We calculate the mean nearest-neighbour distance of 15 crystals that contain indium one by one with SCAN in VASP until one reaches 2.1599 Å within 0.0400 Å. Each candidate comes with a known mean atomic mass, listed below.

| candidate | structure | mean atomic mass (u) |
|---|---|---|
| InAs | P4/mmm | 94.9 |
| InSe | rock salt | 96.9 |
| LiInSn | half-Heusler | 80.2 |
| Hf2InFe4As | R-3m | 96.3 |
| AlGaInAs3 | P3m1 | 72.7 |
| AlGaIn2P4 | Pm | 56.3 |
| In4SbP3 | P-43m | 84.2 |
| Ga3InP4 | P-4m2 | 56.0 |
| Lu3InC | Pm-3m | 130.3 |
| Sc2AlInO6 | P-6m2 | 32.8 |
| InCuSn | P4mm | 99.0 |
| AlInAsP | P3m1 | 61.9 |
| AlInP2 | R3m | 50.9 |
| Al3InO6 | R3 | 29.2 |
| AlGa3In2N6 | Cm | 45.8 |

Among crystals that contain indium, a higher mean atomic mass mostly goes with a larger mean nearest-neighbour distance, according to earlier results. The search uses this to pick candidates. The search begins with In4SbP3. Its mean nearest-neighbour distance is 2.6016 Å. The last value lies above the target, so the next candidate needs a lower mean atomic mass. We choose AlGa3In2N6 (45.8 u), which gives 1.9606 Å. The linear estimate through the last two points is a mean atomic mass of 57.7 u. The nearest candidate still open is AlGaIn2P4, with 56.3 u. The result is 2.4079 Å. By linear estimate from the last two results, the target lies near a mean atomic mass of 50.5 u. The closest remaining candidate, AlInP2 at 50.9 u, gives 2.4056 Å. With four runs complete, we find no crystal that meets the goal of 2.1599 Å. The data and the guiding rule call for a mean atomic mass from 45.8 u to 50.9 u, and no untried candidate lies in that window. The closest we get is 1.9606 Å, for AlGa3In2N6.